Finding the share of Si replaced by P that gives Si4Ge7Sn (Cm) the wanted lattice parameter b

Here the target is a lattice parameter b of 4.062 Å for Si4Ge7Sn (Cm), within 0.004 Å, and the quantity we vary is the share of Si replaced by P. Calculations are done with PBE in GPAW. Keep in mind that calculations are available only at 0, 8.33, 12.5 and 25 %, so the answer has to be one of these settings.

Starting at 12.5 %, we find 4.101 Å.
The value is above the target. With only one point we cannot yet tell the direction, so we try 25 %, which gives 4.124 Å.
Moving away from the target tells us to reverse. A run at 8.33 % yields 4.061 Å.
That is close enough to the target of 4.062 Å, and the search ends after three runs.